**Finding the biaxial strain in the (001) plane that gives ZnCd3Se3S (Cm) its desired mean nearest-neighbour distance**

Calculations with PET-OMAD-S, performed in UPET, are used to locate the biaxial strain in the (001) plane at which ZnCd3Se3S (Cm) has a mean nearest-neighbour distance of 2.5291 Å, within 0.0010 Å. Within this study, a crystal can be computed at 0, +1, +2 and +3 % only.

The first run, at 0 %, gives 2.5071 Å.

It is well established that stretching a crystal usually moves its atoms apart. As the current result was too low, the setting +1 % was the sensible next choice, and it returned 2.5142 Å.

Drawing a straight line through the last two points places the target near +3.1 %. The run is made at +3 %, the nearest possible setting, and returns 2.5288 Å.

That is close enough to the target of 2.5291 Å, so the search stops after three runs.